For CaMg2Bi2 (P-3m1), we want the biaxial strain in the (0001) plane at which its band gap equals 0.480 eV within 0.010 eV. Runs with PBE+D3(BJ) in SIESTA settle this. The settings available for the runs were -0.5, 0, +0.5 and +1 %, and no others.

The first run, at +0.5 %, gives 0.543 eV.

Since the value is too high and one run leaves the direction open, we add a run at −0.5 %, giving 0.679 eV.

A linear estimate from the last two runs puts the target near +0.96 %, so we run at +1 %, the closest setting available, and get 0.479 eV.

The result is within the tolerance, so the search is complete after three runs in total.